This search looked for a crystal among 14 crystals that contain tungsten with a density of 15.155 g/cm³, within 0.400 g/cm³. The density was computed one candidate at a time, with PBEsol in CP2K. Before the search began, the mean atomic mass of each candidate was known. It is given below.

```
candidate,structure,mean atomic mass (u)
CoWSi,P3_112,90.29
Ru3WO8,Cmmm,51.25
NbWSi3Ge,Cm,72.27
WO2,P4_2/mnm,71.95
RuW3,P2/m,163.15
Nb2W3,Fmmm,147.47
WMo,Imma,139.90
NbAl6W,Cmmm,54.83
LiRu2W,Heusler,98.23
WAs,wurtzite,129.38
Ba2ZnWO6,Fm-3m,61.99
WO3,P4/nmm,57.96
TaWN2,Imm2,98.20
TiWO5,Amm2,44.53
```

Earlier results showed a trend for crystals that contain tungsten: those with a higher mean atomic mass mostly had a higher density. This guided which candidate was tried.

The search began with Ba2ZnWO6. Its density came out as 7.667 g/cm³. Because the result was too low, the search turned to a higher mean atomic mass. WMo, with a mean atomic mass of 139.90 u, gave 14.879 g/cm³. This was the crystal that was being looked for, so the search ended.